Finding a crystal with a given maximum atomic spin moment among films that contain manganese

Using SIESTA with vdW-DF-C09, we calculate the maximum atomic spin moment of 8 films that contain manganese one at a time, until one reaches 4.4 μB within 0.1 μB. Prior to these calculations, each structure was relaxed using PBEsol.

For each candidate, the density of states near the Fermi level from earlier calculations is as follows.

```
candidate        crystal structure                    film  DOS within 0.2 eV of the Fermi level (states/eV per atom)
MnGaNi2(100)                I4/mmm                   7.5 Å                                                        0.8
Mn2NiPd(110)                P4/mmm                   6.1 Å                                                        0.6
Mn3Ni3Sn2(0001)                  –  8 Å, Ni at the surface                                                        0.9
Mn3Sn(0001)               P6_3/mmc                   6.4 Å                                                        1.4
Mn3Fe3Sn2(0001)                  –  8 Å, Fe at the surface                                                        1.0
BaMn2P2(101)                I4/mmm                  10.8 Å                                                        0.7
MnB(001)                      Pnma                   8.1 Å                                                        0.7
MnO(001)                 rock salt                  17.4 Å                                                        0.5
```

Earlier results for films that contain manganese show that those with a higher density of states near the Fermi level mostly have a smaller maximum atomic spin moment. This guides the choice of candidates.

For Mn3Ni3Sn2(0001), the first candidate, the result is 2.6 μB.

Since the result falls short, the next pick has a lower density of states near the Fermi level: MnO(001) at 0.5 states/eV per atom, yielding 4.4 μB.

That matches the target of 4.4 μB, and the search among crystals stops here.